This section determines the biaxial strain in the (0001) plane at which TaNbMoP3 (P3m1) has a mean nearest-neighbour distance of 2.496 Å, to within 0.001 Å, using PBEsol calculations in VASP 6.6.1. Only a fixed set of settings could be run, namely -1, 0, +1 and +2 %.

A first run at 0 % resulted in 2.482 Å. It is known that stretching a crystal usually moves its atoms apart. Because the current value was too low, this pointed to +2 % as the next setting, and the run there gave 2.496 Å. This is within the tolerance, so the search ended there after two runs.